We had 9 crystals of the Cu3Au type and wanted one with a bulk modulus of 138.0 GPa, give or take 8.0 GPa. Each candidate took its own rev-vdW-DF2 calculation in CP2K 2026.2, one after the other. Here is the formation energy for each candidate, as known from earlier calculations.

| candidate | formation energy (eV/atom) |
|---|---|
| Al3Rh | -0.42 |
| AgPt3 | 0.05 |
| LaPb3 | -0.44 |
| Ag3Au | -0.05 |
| InIr3 | 0.21 |
| LaSn3 | -0.55 |
| Ag3Pt | 0.02 |
| GaIr3 | 0.02 |
| TaPd3 | -0.34 |

The choice was guided by earlier results for crystals of the Cu3Au type, where those with a higher formation energy mostly also had a higher bulk modulus. We picked GaIr3 to start with, and it came out at 283.9 GPa. That was too high, so the next crystal had a lower formation energy. It was LaPb3, with -0.44 eV/atom, and it gave 46.5 GPa. We drew a straight line through the last two points, which hit the target at a formation energy of about -0.26 eV/atom. The closest remaining candidate was TaPd3 (-0.34 eV/atom), and it came out at 218.9 GPa. Joining the last two results with a straight line, we put the target at a formation energy of roughly -0.39 eV/atom. We took Al3Rh, the closest one left at -0.42 eV/atom, and got 135.7 GPa. This was the crystal we wanted, so we stopped there.